Which of 9 films with (110) faces has an ionisation energy within 0.050 eV of 6.661 eV? Candidates are calculated one by one with HSE06+D3(BJ) in VASP. All structures had previously been relaxed with r2SCAN.

The table lists the band gap of each candidate, taken from earlier calculations.

| candidate | crystal structure | film | band gap (eV) |
|---|---|---|---|
| CdO(110) | zinc blende | 10.8 Å | 1.497 |
| LiGe2N3(110) | Cmc2_1 | 14.3 Å | 3.894 |
| MgO(110) | zinc blende | 16.3 Å | 4.494 |
| CdSnAs2(110) | I-42d | 6.5 Å | 0.879 |
| BeSnAs2(110) | I-42d | 15.8 Å | 0.960 |
| InAs(110) | zinc blende | 6.4 Å | 1.086 |
| Ca2AuN(110) | Cmcm | 10.3 Å | 0.256 |
| RbKIBr(110) | P4/mmm | 10.4 Å | 5.066 |
| CdGeAs2(110) | I-42d | 6.3 Å | 1.045 |

In earlier results for films with (110) faces, the band gap and the ionisation energy mostly rise together: a larger band gap comes with a higher ionisation energy. This is used to select candidates. The search starts with Ca2AuN(110), which gives 2.670 eV. The value falls short of the target, so the search moves to a larger band gap. MgO(110), at 4.494 eV, gives 6.659 eV. This is within the tolerance. The search ends after two runs with this crystal.